Our task is to find, among 14 crystals that contain silicon, a crystal whose minimum direct gap is 7.44 eV, within 0.30 eV. We use G0W0@PBE in VASP and calculate one candidate after another. Keep in mind that the structures were first relaxed with PBE, and only then were the values calculated with another method.

For every candidate, the mean atomic mass is known in advance:

```
candidate              mean atomic mass (u)
SiGe (P3m1)                            50.4
Ca2SiO4 (I4/mmm)                       24.6
ZrSi5C6 (P3m1)                         25.3
ZrSiO4 (Cmmm)                          30.6
Si5Ge3 (Cmm2)                          44.8
SiSnC2 (I-42d)                         42.7
Sc2Si2O7 (C2/m)                        23.5
SiGeO4 (P-42_1m)                       27.5
SiO2 (Fd-3m)                           20.0
Si7Ge (I-42m)                          33.7
Si5Ge (I-4m2)                          35.5
Si3Ge (P-4m2)                          39.2
TiNiSi (half-Heusler)                  44.9
Si3As4 (P-43m)                         54.8
```

For crystals that contain silicon, a higher mean atomic mass mostly goes with a smaller minimum direct gap, as earlier results show. That helps us decide which candidate to try.

First we calculate Si3Ge and get a minimum direct gap of 1.18 eV. To bring the value up, we go to a crystal with a lower mean atomic mass: SiO2, at 20.0 u. This gives 8.46 eV. Following a straight line through the two latest results, we want a mean atomic mass near 22.7 u. Sc2Si2O7, with 23.5 u, is the closest one left. It gives 7.39 eV. That is the crystal we wanted. The search ends here.